Tuning the volume per atom of ScN (rock salt) by biaxial strain in the (001) plane

I need the biaxial strain in the (001) plane at which ScN (rock salt) has a volume per atom of 11.58 Å³, with a tolerance of 0.02 Å³. To find it I ran PBEsol calculations in VASP 6.6.1 at several settings. Only the following settings can be run: 0, +0.75, +1.5 and +2.25 %.

Starting point: 0 %, with a result of 11.18 Å³. Status: the value is too low. From physics, stretching a crystal usually gives it more volume. I therefore ran +0.75 % next, which returned 11.31 Å³.

A straight line through the last two runs reaches the target at about +2.31 %. The nearest available setting is +2.25 %, which gives 11.57 Å³. That is within tolerance, so I stopped there.